Calculations with LDA in VASP 6.6.1 are used to identify which of 16 crystals that contain gallium has a formation energy of -0.23 eV/atom, within 0.05 eV/atom. The candidates are treated one at a time. The volume per atom of each candidate is known from earlier calculations and is listed below.

```
candidate         structure  volume per atom (Å³)
YGaN2              I4_1/amd                11.980
GaIr              CsCl type                13.582
SrHfGa10Co2            Pmmm                16.036
Al4GaInN6              P3m1                11.171
Ga2In2SbAs3            Amm2                26.172
Mn3GaN                Pm-3m                10.071
NaGaO2                 P3m1                12.730
GaAgSO                  R3m                13.664
Al3GaSb4         I2_12_12_1                28.558
Al2GaSbN2              P3m1                15.014
GaAlP2                 P3m1                19.897
GaIn5As6                 Pm                26.558
CrGa4Fe2WGe4          I-42m                14.672
Ga6SbN5                  Cm                13.313
Al2Ga2In4Sb3As5          Pm                27.101
YAlGa2N4               P2/m                10.275
```

Among crystals that contain gallium, a larger volume per atom has mostly gone with a higher formation energy in earlier results, and the search makes use of this.

The first candidate is Al3GaSb4, whose formation energy comes out as -0.13 eV/atom. Since the value is too high, a candidate with a smaller volume per atom follows, namely Al2Ga2In4Sb3As5 with 27.101 Å³. The calculation gives -0.17 eV/atom. A straight line through the last two results puts the target at a volume per atom of about 24.915 Å³. Of those left, Ga2In2SbAs3 comes nearest (26.172 Å³), and it gives -0.18 eV/atom. Having reached the target after three runs, the search ends with this crystal.